### Setting shear strain between [001] and [110] to obtain a target mean nearest-neighbour distance for CdGeAs2 (I-42d)

For CdGeAs2 (I-42d), the shear strain between [001] and [110] was sought at which the mean nearest-neighbour distance equalled 2.493 Å to within 0.001 Å. The runs used HSE06 in VASP 6.6.1. The set of settings at which runs could be made was restricted to 0, +1.2, +2.4 and +3.6 %.

The search began at 0 %, which gave 2.496 Å. A value that was too high came from the first run, which had used the setting at the end of the range. The search therefore continued with +2.4 % on the only side left, and this run gave 2.490 Å. Following a straight line through the last two points, the target was expected at about +1.2 %. The next run, at +1.2 %, gave 2.493 Å. The result lay close enough to the target of 2.493 Å, so the search stopped here.

All runs were recorded in the following table in the sequence in which they were made.

| strain (%) | mean nearest-neighbour distance (Å) |
|---|---|
| 0 | 2.496 |
| 2.4 | 2.490 |
| 1.2 | 2.493 |